This section follows a search for the biaxial strain in the (0001) plane that gives AlInP2 (P3m1) a density of 3.792 g/cm³, within 0.010 g/cm³, the density being calculated with PBEsol in VASP. It should be kept in mind that the available settings are restricted to -4.5, -3, -1.5 and 0 %, and no calculation can be performed between or beyond them.

Starting at 0 %, one obtains 3.709 g/cm³. It is known that stretching a crystal usually lowers its density. With the current value too low, this fixes the side on which the search must continue, and the run with -3 % returned 3.877 g/cm³.

A straight line through the last two runs reaches the target at about -1.5 %. The nearest available setting is -1.5 %, which gives 3.792 g/cm³. That is close enough to 3.792 g/cm³, so no further run is needed.